For Si5SnN8 (Pm), the Debye temperature depends on the share of Si replaced by Ge. The aim is to find the setting that gives 547.82 K within a tolerance of 5.00 K, and PBEsol calculations in the unnamed plane-wave code are used for this. The settings at which a calculation may be performed are restricted to 40, 60, 80 and 100 %.

A first run is made at 80 %, and a value of 519.71 K is obtained. As the result lies too low and one run gives no direction, a second calculation is carried out at 60 %. It yields 550.15 K. This meets the target: at 60 %, the value is 550.15 K. Interpolation between the calculated points places exactly 547.82 K at roughly 61.5 %.